The task is to find the biaxial strain in the (001) plane at which Hf2Au (I4/mmm) has a strain normal to the plane of -1.119 %, to within 0.200 %. The answer is sought through PBEsol calculations in VASP. Results can be obtained at -1.5, -0.75, +0.75 and +1.5 % and at no other setting.

The initial run is made at -1.5 % and gives 1.986 %. It is known that a crystal that is stretched in a plane usually gets thinner across it. With the current value too high, the appropriate next setting is therefore +0.75 %, giving -0.999 %. The result meets the target within the tolerance, and the search stops here, after two runs.